At what biaxial strain in the (001) plane does the maximum atomic spin moment of MnFe2Ni5Pd4 (Pmm2) reach 3.748 μB, within 0.004 μB? Calculations with r2SCAN in the unnamed code were used to find out. Be aware that the structures were not relaxed with the same method. The relaxation was done earlier with PBEsol. Bear in mind that we can only look at -2, -1, 0, +1 and +2 %, since those are the settings for which runs can be done here.

A first calculation at 0 % yields 3.772 μB. The value is above the target. With only one point the direction is not yet known, so we tried +1 % next and got 3.789 μB. A straight-line estimate through the last two runs lands at about −1.4 %. Since −1 % is the nearest available setting, that was run next, giving 3.746 μB. This is within the tolerance of the target, so the search stops here after three runs.